Which of 9 crystals that contain bismuth has a formation energy of -2.6860 eV/atom, within 0.0500 eV/atom? The formation energy is calculated with r2SCAN in VASP 6.6.1, one candidate at a time. The table lists the mean nearest-neighbour distance of each candidate from earlier calculations.

| candidate | mean nearest-neighbour distance (Å) |
|---|---|
| Bi2Cl5F (I4/mmm) | 2.54 |
| RbBiO2 (R-3m) | 2.56 |
| BiP (WC type) | 2.94 |
| Li2BiSbS4 (Pmma) | 2.68 |
| Ge4Bi3SbTe10 (Pm) | 2.84 |
| MnPtBi (P4_2/mmc) | 2.79 |
| LuTi2BiO6 (P4/mmm) | 2.10 |
| NaBiO2 (R-3m) | 2.44 |
| NaBiTe2 (R-3m) | 3.18 |

Among crystals that contain bismuth, a larger mean nearest-neighbour distance has mostly gone with a higher formation energy in earlier results. The search uses this to pick the next candidate.

For Bi2Cl5F, the first candidate, the formation energy comes out as -1.2745 eV/atom. Since the value is above the target, LuTi2BiO6 is chosen for its smaller mean nearest-neighbour distance of 2.10 Å. Its result is -2.6535 eV/atom. The search ends with this crystal, which meets the target of -2.6860 eV/atom after two runs.